### A search among films that contain oxygen for a chosen electron affinity

We look among 9 films that contain oxygen for one with an electron affinity of 4.90 eV, within 0.08 eV. The electron affinity is calculated with AM05 in SIESTA, one candidate after another. The geometries entering these calculations come from an earlier relaxation with PBEsol. We begin from the band gap of the candidates, taken from earlier calculations and given in the table that follows.

```
candidate,crystal structure,film,band gap (eV)
NbMnO4(100),I-4m2,3.9 Å,0.93
CdSnO3(11-20),R-3,5.5 Å,1.41
YTaO4(010),P2/c,10.8 Å,4.07
GeSnO4(001),P-42_1m,6.1 Å,1.25
TaNO(001),P2_1/c,10.2 Å,1.76
ZrHfO4(100),Cmmm,10.2 Å,2.49
Ba2Mn2Se2OF2(100),I4/mmm,4.2 Å,0.48
In2O3(0001),R-3c,9.7 Å,1.52
InHO2(100),Pmn2_1,9.9 Å,1.65
```

Earlier results for films that contain oxygen show that those with a larger band gap mostly have a smaller electron affinity. We use this to guide the choice among the candidates. Our first calculation is for GeSnO4(001), and the result is 6.42 eV. Since the value is too high, we choose ZrHfO4(100), which has a larger band gap of 2.49 eV. The calculation yields 4.27 eV. If the value changed linearly with the band gap, the target would lie at about 2.13 eV. Of the candidates still open, TaNO(001) (1.76 eV) is the closest, and it gives 4.91 eV. Since the result falls within the tolerance, the search ends with this crystal.